Among 12 crystals of three elements, one with a Young's modulus of 261.54 GPa (tolerance 20.00 GPa) is sought. The Young's modulus is calculated candidate by candidate using LDA in the unnamed code. For reference, the table below lists the mean nearest-neighbour distance of every candidate from previous calculations.

| candidate | mean nearest-neighbour distance (Å) |
|---|---|
| TiIrO4 (Cmmm) | 1.9513 |
| MnCo2Sb (Heusler) | 2.5346 |
| Mn3Ge2Pb (P6/mmm) | 2.4723 |
| CaSeS (Cc) | 2.4765 |
| Mn4Co3Pt (P4/mmm) | 2.4402 |
| Li2BrCl (R-3m) | 2.5485 |
| AlInO3 (R3c) | 1.9157 |
| Ag2BrCl (R-3m) | 2.7151 |
| Mn2FeNi (P4/mmm) | 2.3897 |
| B2PN (Cm) | 1.6806 |
| TiTaSi2 (Cmmm) | 2.5372 |
| BaSeS (Cc) | 2.5595 |

Candidates are picked using a trend seen in earlier results for crystals of three elements, where a larger mean nearest-neighbour distance mostly goes with a lower Young's modulus.

The search starts with Li2BrCl, which gives 59.07 GPa. Since this lies below the target, the next candidate is TiIrO4, with a smaller mean nearest-neighbour distance of 1.9513 Å. It gives 270.39 GPa. This is the crystal that matches 261.54 GPa, so the search finishes here.